We determine the biaxial strain in the (001) plane at which Al2Cu (antifluorite) has a mean nearest-neighbour distance of 2.447 Å. The tolerance is 0.001 Å. Calculations use r2SCAN+D4 as implemented in VASP. Calculations are available only at -3, -2, -1 and 0 %.

We begin with 0 %, which gives 2.473 Å.

The result to date is too high. The next step follows from the fact that stretching a crystal usually moves its atoms apart. Setting −2 % gives 2.454 Å.

A straight line through the last two runs reaches the target near −2.7 %. The nearest available setting is −3 %. It gives 2.446 Å.

With this result inside the tolerance, the search stops.